To find a formation energy of −0.270 eV/atom, within 0.050 eV/atom, among 10 crystals that contain boron, we evaluate the candidates one at a time with WC in GPAW.

Earlier calculations give the volume per atom of each candidate, as the table below lists.

```
candidate  structure  volume per atom (Å³)
GaInB2N4       P-42m                  9.23
VB2           P6/mmm                  7.73
HfTaB2        P4/mmm                 12.76
GaBP2          P-4m2                 15.74
AlGaB2P4       P-42m                 15.72
AlBSbAs          R3m                 20.54
GaB3Sb4        P-43m                 20.22
ScB2          P6/mmm                  9.84
BP         NiAs type                 10.20
TlCu2BSe4        I-4                 20.69
```

For crystals that contain boron, earlier results link a larger volume per atom to a higher formation energy in most cases, and the search relies on this link.

We begin with VB2 and obtain −0.763 eV/atom. Since the value is too low, the search moves to BP, whose volume per atom is larger at 10.20 Å³. Its result is 0.700 eV/atom. A straight line through the last two results puts the target at a volume per atom of about 8.56 Å³. Of the candidates left, GaInB2N4 comes nearest with 9.23 Å³, and it gives −0.281 eV/atom. This crystal is the one the search looks for, so the search ends.